Finding the biaxial strain in its plane that gives GePbTeC (single layer) a chosen mean nearest-neighbour distance

In this search, the setting that changes is the biaxial strain in its plane, and the goal is a mean nearest-neighbour distance of 2.2158 Å for GePbTeC (single layer), within 0.0020 Å. All runs use LDA in CP2K 2026.2. The calculations can only be carried out at a fixed set of settings, namely -2, -1, 0, +1 and +2 %.

We begin at +2 %, which gives 2.2510 Å. It is known that stretching a crystal usually moves its atoms apart. Because the result obtained so far is too high, the next run uses +1 %, and it yields 2.2426 Å. If the result changed in a straight line, the target would lie at about −2.2 %. The run at −2 %, the nearest available setting, gives 2.2164 Å. The target of 2.2158 Å has now been reached closely enough, and the search finishes after three runs.

For reference, all the runs mentioned so far are collected here in the order they were made.

```
strain (%)  mean nearest-neighbour distance (Å)
2                                        2.2510
1                                        2.2426
−2                                       2.2164
```